## Selecting among crystals of space group R-3m by density

This section looks for one among 12 crystals of space group R-3m with a density of 5.54 g/cm³, within 0.30 g/cm³. Candidates are calculated one at a time with MACE-MPA-0 in MACE.

For each candidate, the known mean atomic mass is listed below.

| candidate | mean atomic mass (u) |
|---|---|
| Mg2SbBr | 62.6 |
| Hf4C3O | 95.7 |
| SrMgTe2 | 91.8 |
| Hf3VN4 | 80.3 |
| MnSe | 67.0 |
| TaNbGa2Fe4 | 79.6 |
| Al3InCd2O8 | 39.2 |
| ZnPb3Se4 | 125.4 |
| ZrTi3N4 | 36.4 |
| ZrWN2 | 75.8 |
| Ga6O | 62.0 |
| RhRu3 | 101.5 |

Among crystals of space group R-3m, the mean atomic mass and the density mostly rise together. So a higher mean atomic mass points to a higher density. This guides the next choice.

The first candidate is Hf4C3O. Its density comes out as 12.84 g/cm³. Since this is too high, Al3InCd2O8 is chosen next. Its mean atomic mass, 39.2 u, is lower. It gives 5.60 g/cm³. This crystal is the one sought. The search took two runs.